**Looking for the right electron affinity among films that contain carbon**

Which of 10 films that contain carbon has an electron affinity of 4.6 eV, within 0.1 eV? Calculations with LDA in CP2K 2026.2, one candidate at a time, can find out. The atoms sit where a prior relaxation with PBE placed them.

As a starting point, here is the band gap of each candidate from earlier calculations.

| candidate | crystal structure | film | band gap (eV) |
|---|---|---|---|
| Si3PbC4(11-20) | P3m1 | 8.1 Å | 0.25 |
| Al2TeC(11-20) | – | 7 Å, Te at the surface | 0.75 |
| Si3Ge3Sn2C2(010) | Cm | 3.8 Å | 0.80 |
| CO2(100) | P4_12_12 | 4.1 Å | 4.69 |
| In2CS(11-20) | R3m | 5.8 Å | 0.32 |
| Si3SnC4(11-20) | P3m1 | 8.1 Å | 0.19 |
| Na4ZrCO6(100) | C2 | 9.3 Å | 2.79 |
| Si3C(11-20) | P3m1 | 6.8 Å | 0.16 |
| Si3GeC2(100) | Imm2 | 8.1 Å | 0.23 |
| LaB5C(110) | P4mm | 5.9 Å | 0.24 |

Guided by earlier results for films that contain carbon, the search relies on the finding that those with a larger band gap mostly show a smaller electron affinity.

To begin, Si3Ge3Sn2C2(010) is calculated. Its electron affinity is 4.1 eV.

To bring the value up, a crystal with a smaller band gap is chosen: Si3C(11-20), at 0.16 eV. It gives 4.6 eV.

This is the crystal the search was looking for, found after two runs.